# Search over biaxial strain in the (001) plane for a chosen minimum direct gap of BP (zinc blende)

For BP (zinc blende), the biaxial strain in the (001) plane is varied until the minimum direct gap reaches 3.20 eV within 0.02 eV. All runs use AM05 in Elk. These calculations start from structures relaxed with another method, PBE. Runs are available only at the following settings: 0, +0.8, +1.6 and +2.4 %.

The first run, at 0 %, gives 3.33 eV. With the first run at an end of the range and its value too high, only one direction is left to explore. The workflow continues with +0.8 %: 3.20 eV. This is within the tolerance of the target, and the search ends after two runs.